# Matching a target refractive index within a set of crystals that contain aluminium

Sought: which of 12 crystals that contain aluminium has a refractive index of 2.0, within 0.1. The refractive index is calculated with r2SCAN in the unnamed plane-wave code, one candidate at a time.

The candidates and their band gap, taken from earlier calculations:

```
candidate	band gap (eV)
AlCuSe2 (P6_3/mmc)	1.296
Al2O3 (R-3c)	7.138
Al2InN3 (P6_3mc)	1.721
Al2Ag2TeSe3 (C2)	1.693
AlGa5N6 (R3)	2.748
AlGaTe5 (I-4)	1.517
AlHO2 (Pmn2_1)	6.865
AlBO3 (R-3c)	6.855
Zn2AlAgSeS3 (Cm)	2.216
Sc2AlInO6 (R3)	4.535
Al3GaAsP3 (Cm)	1.847
Al4AsP3 (Amm2)	1.681
```

Among crystals that contain aluminium, a larger band gap has mostly gone with a lower refractive index in earlier results. The choice is guided by this. A first calculation, for Zn2AlAgSeS3, gives 2.4. Since the last value exceeds the target, a candidate with a larger band gap is chosen. Sc2AlInO6 (4.535 eV) gives 2.0. The crystal sought has been found.